**Setting the mean nearest-neighbour distance of Cd5HgSe3S3 (Cm) by biaxial strain in the (001) plane**

For Cd5HgSe3S3 (Cm), we look for the biaxial strain in the (001) plane that brings the mean nearest-neighbour distance to 2.573 Å, to within 0.001 Å, using PBEsol calculations in VASP. For this, the options are 0, +1, +2 and +3 %, with nothing outside that list.

At 0 %, the first result is 2.558 Å. The current value is too low. It is known that stretching a crystal usually moves its atoms apart, so +2 % is the sensible next setting. It gives 2.569 Å. Using a straight line through the two latest runs, the estimate is about +2.7 %. The nearest setting available is +3 %. Result: 2.575 Å. No setting hits the target. +2 % and +3 % are neighbouring settings whose results bracket 2.573 Å, but neither is within tolerance. The closer one is +3 %, at 2.575 Å, and a straight line between the two results crosses 2.573 Å at about +2.7 %.